## TiAl (WC type): density as controlled by biaxial strain in the (0001) plane

Using LDA in SIESTA, the biaxial strain in the (0001) plane was adjusted from run to run to bring the density of TiAl (WC type) to 4.032 g/cm³, within 0.010 g/cm³. The available settings are limited to -3, -2, -1 and 0 %.

The search begins at 0 %, which yields 3.939 g/cm³. The current value is too low, and stretching a crystal usually lowers its density. The search therefore continued with −2 %, which produced 4.061 g/cm³. As the target is bracketed by −2 % and 0 %, a calculation at the intermediate setting −1 % follows, giving 3.998 g/cm³. The search closes with no setting found. −2 % gives the closest result, 4.061 g/cm³, and is one of the two neighbouring settings −2 % and −1 % whose results bracket 4.032 g/cm³. Joining those results with a straight line gives about −1.5 % for the target.